### A target heat capacity at 300 K among crystals of space group R-3m

Among 11 crystals of space group R-3m, the aim is to find a crystal with a heat capacity at 300 K of 20.1 J/(K·mol of atoms), within 0.3 J/(K·mol of atoms). Each candidate is calculated in turn, using PBEsol in Quantum ESPRESSO. Each candidate's volume per atom has been calculated before, and the table below summarizes these results.

| candidate | volume per atom (Å³) |
|---|---|
| TiTa2B6 | 8.81 |
| MgHgO2 | 13.31 |
| V2MoB6 | 8.00 |
| Ba2PI | 38.88 |
| RbScSe2 | 26.58 |
| ZrV2B6 | 8.55 |
| Ta2NbB6 | 9.05 |
| Ta2AlB6 | 8.85 |
| LiCoO2 | 7.90 |
| Zr2CO | 12.33 |
| TiNb2B6 | 8.86 |

Earlier results for crystals of space group R-3m indicate that a larger volume per atom mostly goes with a higher heat capacity at 300 K, and the workflow uses this to choose among the candidates.

For RbScSe2, the first crystal calculated, the heat capacity at 300 K is 24.5 J/(K·mol of atoms).

With the last result too high, MgHgO2 is chosen next for its smaller volume per atom of 13.31 Å³. Its calculation gives 20.3 J/(K·mol of atoms).

The result matches the target of 20.1 J/(K·mol of atoms) within the tolerance, so the search stops with this crystal.